The search looks among 12 crystals that contain tungsten for one with a formation energy of −0.443 eV/atom ± 0.090 eV/atom. Candidates are calculated one by one with LDA in VASP. The candidates and their mean nearest-neighbour distances, as obtained in earlier calculations, are as follows.

```json
[
  {"candidate": "RbW2O6 (Fd-3m)", "mean nearest-neighbour distance (Å)": 2.0633},
  {"candidate": "WMoSi2Ge2 (P4mm)", "mean nearest-neighbour distance (Å)": 2.6083},
  {"candidate": "Cu4WO4 (I4/mmm)", "mean nearest-neighbour distance (Å)": 1.9999},
  {"candidate": "NbWTe2Se2 (P3m1)", "mean nearest-neighbour distance (Å)": 2.6131},
  {"candidate": "Li4WO4 (I4/mmm)", "mean nearest-neighbour distance (Å)": 1.9021},
  {"candidate": "W3MoO12 (Cmmm)", "mean nearest-neighbour distance (Å)": 1.8906},
  {"candidate": "NbW (Cmmm)", "mean nearest-neighbour distance (Å)": 2.7540},
  {"candidate": "TiIrWMo (F-43m)", "mean nearest-neighbour distance (Å)": 2.6745},
  {"candidate": "Ta3WC4 (C2/c)", "mean nearest-neighbour distance (Å)": 2.1837},
  {"candidate": "NbW5 (Cmmm)", "mean nearest-neighbour distance (Å)": 2.7182},
  {"candidate": "ZrWS4 (P-6m2)", "mean nearest-neighbour distance (Å)": 2.4663},
  {"candidate": "Rb4WSeO6 (P3)", "mean nearest-neighbour distance (Å)": 2.0993}
]
```

Earlier results show a trend for crystals that contain tungsten. Those whose mean nearest-neighbour distance is larger mostly have a higher formation energy, and this guides the selection. Candidate 1, Li4WO4, yields −2.160 eV/atom. To bring the value up, ZrWS4 is chosen for its larger mean nearest-neighbour distance of 2.4663 Å. It yields −1.168 eV/atom. That is too low, so a crystal with a larger mean nearest-neighbour distance comes next: NbW5, with a mean nearest-neighbour distance of 2.7182 Å. It gives −0.053 eV/atom. The last two results, on a straight line, place the target near a mean nearest-neighbour distance of 2.6301 Å. We take NbWTe2Se2, the closest of the rest at 2.6131 Å, and obtain −0.477 eV/atom. This crystal meets the target of −0.443 eV/atom, and the search stops here.